Problem: find one of 12 crystals that contain hafnium with a basal-plane thermal expansion coefficient at 300 K of 12.90 ×10⁻⁶/K, allowing 0.30 ×10⁻⁶/K. Calculations use PET-OMAD-S in UPET, one candidate at a time. Earlier calculations give the following values of bulk modulus for the candidates.

```json
[
  {"candidate": "HfO2 (P4_2/nmc)", "bulk modulus (GPa)": 182},
  {"candidate": "Hf2Ge (I4/mcm)", "bulk modulus (GPa)": 122},
  {"candidate": "HfSnSe (P4/nmm)", "bulk modulus (GPa)": 105},
  {"candidate": "Hf2TaC3 (P-3m1)", "bulk modulus (GPa)": 255},
  {"candidate": "Hf2TiC2N (P-3m1)", "bulk modulus (GPa)": 241},
  {"candidate": "Hf2TiC3 (P-3m1)", "bulk modulus (GPa)": 230},
  {"candidate": "ZrHfN2 (R-3m)", "bulk modulus (GPa)": 253},
  {"candidate": "Hf2CN (P4/mmm)", "bulk modulus (GPa)": 246},
  {"candidate": "HfBeSi (P6_3/mmc)", "bulk modulus (GPa)": 144},
  {"candidate": "Hf3TiN4 (P4/mmm)", "bulk modulus (GPa)": 248},
  {"candidate": "HfSiO (P4/nmm)", "bulk modulus (GPa)": 183},
  {"candidate": "HfGeS (P4/nmm)", "bulk modulus (GPa)": 132}
]
```

In earlier results for crystals that contain hafnium, crystals with a higher bulk modulus mostly have a smaller basal-plane thermal expansion coefficient at 300 K. This rule, which applies to crystals that contain hafnium, directs the search. For Hf2TaC3, the first candidate, the calculation gives 6.00 ×10⁻⁶/K. The result is below target, so a lower bulk modulus is called for. Hf2Ge has 122 GPa and comes out at 7.47 ×10⁻⁶/K. This is too low, so a crystal with a lower bulk modulus is tried next: HfSnSe, whose bulk modulus is 105 GPa. It gives 13.77 ×10⁻⁶/K. After three runs, the interval for bulk modulus has narrowed to 105 GPa to 122 GPa. This follows from the results and from the rule used to choose each candidate. Since no untried candidate lies in the interval, no further run is made. The closest value found was 13.77 ×10⁻⁶/K, obtained for HfSnSe.